Locating the thickness of a film with (100) faces at which Sc3In2N5 (C2/m) attains a given band gap

A series of PBEsol calculations in Quantum ESPRESSO 7.5 was undertaken to establish the thickness of a film with (100) faces at which the band gap of Sc3In2N5 (C2/m) lies within 0.01 eV of 0.15 eV. Runs are possible at 4.7, 9.3, 14 and 18.6 Å and at no other settings.

The initial run was made at 18.6 Å and produced 0.27 eV.

The first run used the setting at one end of the range, and its value came out too high. That leaves only the settings on one side, so 9.3 Å is tried next. It gives 0.15 eV. This value agrees with the target of 0.15 eV within the tolerance, and the search ends here.